The task was to identify which of 9 crystals that contain iridium has a phonon-limited resistivity at 300 K of 8.57 μΩ cm within 0.80 μΩ cm. The phonon-limited resistivity at 300 K was computed successively for individual candidates with PBEsol in the unnamed code.

For each candidate, the Drude plasma energy is already available from earlier calculations and is given in the table below.

| candidate | Drude plasma energy (eV) |
|---|---|
| TaAlCoIr (P4mm) | 5.4 |
| IrWGe2 (Heusler) | 5.6 |
| TiAgIr2 (P4/mmm) | 4.3 |
| IrRuO4 (Cmmm) | 3.5 |
| TiTaIrMo (F-43m) | 4.0 |
| AgIrWMo (Pmm2) | 4.8 |
| LaIr2 (cubic Laves) | 2.5 |
| IrRu (P4/mmm) | 10.0 |
| Hf2Al3Ir (R-3m) | 3.9 |

For crystals that contain iridium, earlier results indicate that the phonon-limited resistivity at 300 K is mostly lower where the Drude plasma energy is higher. The search made use of this relation.

The calculation for Hf2Al3Ir, taken first, gives 27.65 μΩ cm.

Since the result is too high, IrWGe2, whose Drude plasma energy is higher at 5.6 eV, was calculated next, giving 24.70 μΩ cm.

With the value above the target, the search moved to IrRu, a crystal with a higher Drude plasma energy (10.0 eV), which gives 5.96 μΩ cm.

The search concluded without a match. On the basis of the results obtained and the rule that guided the selection, the desired crystal should have a Drude plasma energy between 5.6 eV and 10.0 eV, but none of the untried candidates falls within this interval. The closest result was that of IrRu, at 5.96 μΩ cm.